**The maximum zone-centre phonon frequency without LO shift of crystals of space group R-3m and the search for a match**

We want a crystal with a maximum zone-centre phonon frequency without LO shift of 162 cm⁻¹, to within 20 cm⁻¹, from a list of 13 crystals of space group R-3m. The calculations, with PET-MAD-S 1.6 in UPET 0.3.1, go one candidate at a time. Earlier calculations already provide the mean nearest-neighbour distance of each candidate, as listed below.

| candidate | mean nearest-neighbour distance (Å) |
|---|---|
| Al4CuPt | 2.51 |
| BaCdF4 | 2.38 |
| ZnAl7 | 2.79 |
| Cu2AgSn | 2.67 |
| Ga13C2 | 2.14 |
| Nb3N2 | 2.19 |
| InAlN2 | 2.14 |
| PtRu | 2.72 |
| K4TaInCl12 | 2.60 |
| Y2Ga5N7 | 2.19 |
| Bi4TeSe3 | 3.08 |
| Na4AsF | 2.52 |
| ZnPbSe2 | 2.79 |

In earlier results for crystals of space group R-3m, the mean nearest-neighbour distance and the maximum zone-centre phonon frequency without LO shift have mostly moved in opposite directions, so that a larger mean nearest-neighbour distance meant a lower maximum zone-centre phonon frequency without LO shift. The search follows this trend.

First in line is BaCdF4, with a result of 342 cm⁻¹.

To bring the value down toward the target, we take Cu2AgSn, with a larger mean nearest-neighbour distance of 2.67 Å. Its result is 170 cm⁻¹.

With this, the target of 162 cm⁻¹ is met within the tolerance, and the search among the crystals is over.